For In2SiGeO7 (Cm), the biaxial strain in the (001) plane is sought at which the minimum direct gap comes to 2.620 eV (within 0.010 eV). The runs use LDA in SIESTA. Relaxation of the structures was done first, with PBEsol. The accessible settings are limited to -2.25, -1.5, -0.75 and 0 %.

The search starts at −0.75 %, which gives 2.450 eV. The result falls short of the target. A second run, at −1.5 %, shows the direction and gives 2.538 eV. A linear estimate from the last two runs gives about −2.20 %. The next run uses the nearest setting, −2.25 %, and gives 2.622 eV. The result is close enough to 2.620 eV, and the search is complete after three runs.